Using Stillinger-Weber in LAMMPS 22 Jul 2025, I calculate the density of one candidate at a time until one of 11 crystals of four elements reaches 6.35 g/cm³, within 0.06 g/cm³. The mean atomic mass of each candidate is already known and is listed below.

```
candidate           mean atomic mass (u)
Cd2Hg3Te4Se (Cm)                   141.6
Cd3TeSeS (Pmm2)                     96.0
Hg5Te2Se2S (R3m)                   144.8
Cd3Hg3SeS5 (P3m1)                   98.2
Zn2CdTe2Se (Cm)                     96.2
Zn3HgTe3S (P3m1)                   101.4
Cd2Hg2Te3S (Pm)                    130.1
Zn2Hg2SeS3 (P3m1)                   88.4
Zn2HgTe2Se (P3m1)                  110.9
Zn2Hg3Te4Se (Imm2)                 132.2
Zn3HgSe2S2 (P3m1)                   77.3
```

For crystals of four elements, earlier results suggest that the density is mostly higher where the mean atomic mass is higher. I let this guide the search. For Zn2HgTe2Se, the first crystal I calculate, the result is 6.60 g/cm³. Since the value is too high, I choose a crystal with a lower mean atomic mass, namely Cd3Hg3SeS5 at 98.2 u. Its result is 6.41 g/cm³. This is the crystal I was looking for, so the search ends here.